# Which share of As replaced by P brings NaScAg2As2 (P-62m) to the desired volume per atom

Using PBE in GPAW 26.7.0, I searched for the share of As replaced by P at which the volume per atom of NaScAg2As2 (P-62m) equals 20.1 Å³, within a tolerance of 0.1 Å³. The calculations can only be carried out at 0, 33.3, 50, 83.3 and 100 %, so the answer is limited to these settings.

The starting point was 83.3 %, where the result was 18.7 Å³. The result is too low, but a single run cannot indicate the direction. A second run at 100 % gave 18.4 Å³.

A linear estimate based on the last two runs gives about 5 %, so I took the nearest available setting, 0 %. It gave 20.1 Å³. With this result the target is met within the tolerance, after three runs.

Below is a table of all the runs mentioned, kept in their original order.

```
share replaced (%),volume per atom (Å³)
83.3,18.7
100,18.4
0,20.1
```